The question is which biaxial strain in the (001) plane brings the volume per atom of Ti3Sb (Pm-3n) to 16.895 Å³, within 0.030 Å³. Calculations with PBEsol in GPAW 26.7.0 answer it. The available settings are -2.4, -1.6, -0.8 and 0 %. No others can be run.

The first run, at 0 %, gives 17.048 Å³.
So far the result is too high. Since stretching a crystal usually gives it more volume, the next setting is -0.8 %. It gave 16.875 Å³.
This matches the target within the tolerance. The search ends here.